Calculations with PBEsol in Quantum ESPRESSO were used to find the share of Br replaced by I that brings the volume per atom of CsBr (CsCl type) to 40.22 Å³ within 0.40 Å³. Calculations are available only at 0, 25, 50, 75 and 100 %.

At 50 %, the first calculation yields 42.19 Å³. The value is too high. To determine the direction of change, a second run at 75 % was made, which gives 44.00 Å³. A linear estimate based on the last two runs gives about 23 %. Of the available settings, 25 % is closest. It yields 40.22 Å³. The result agrees with the target of 40.22 Å³ within the tolerance, so no further runs were made.

The following table lists all runs in chronological order.

| share replaced (%) | volume per atom (Å³) |
|---|---|
| 50 | 42.19 |
| 75 | 44.00 |
| 25 | 40.22 |